To find a crystal with a Young's modulus of 116.9 GPa (within 9.0 GPa) among 14 crystals of space group Pm, I ran PET-OMAD-S calculations in UPET 0.3.1, one candidate after another.

Earlier calculations already give us the volume per atom for every candidate, listed here:

```
candidate      volume per atom (Å³)
Al2GaInSb2As2                  27.1
PtIrSiGe                       15.1
Ga4SbAsP2                      22.6
Al4Ga3In3Sb10                  30.5
Si7Ge                          20.3
AlGaInB5N8                      8.2
Hf2GeN4                        14.7
Ag6AsPTe8                      29.9
Al5GaAs5P                      22.4
LaLu4Sc3S12                    21.3
AlIn5Sb4As2                    31.4
WSiGe                          14.1
Al3In3Sb5As                    30.5
ScHfTi2Si4                     15.8
```

Past results for crystals of space group Pm show the volume per atom and Young's modulus moving in opposite directions for the most part, with a larger volume per atom generally meaning a lower Young's modulus. That shaped the order of the search.

The first candidate was Ga4SbAsP2, with a Young's modulus of 93.9 GPa. Too low, so I moved to a crystal with a smaller volume per atom, namely LaLu4Sc3S12 (21.3 Å³), which gave 64.0 GPa. The result for LaLu4Sc3S12 moved away from the target, against the rule of thumb, so the volume per atom is clearly not all that counts. With the result too low, I turned to ScHfTi2Si4, which has a smaller volume per atom (15.8 Å³), and obtained 213.2 GPa. A linear estimate from the last two points suggests a volume per atom of roughly 19.3 Å³. The closest remaining candidate is Si7Ge at 20.3 Å³, which gave 120.9 GPa. This crystal fits the target, so no further candidates needed checking.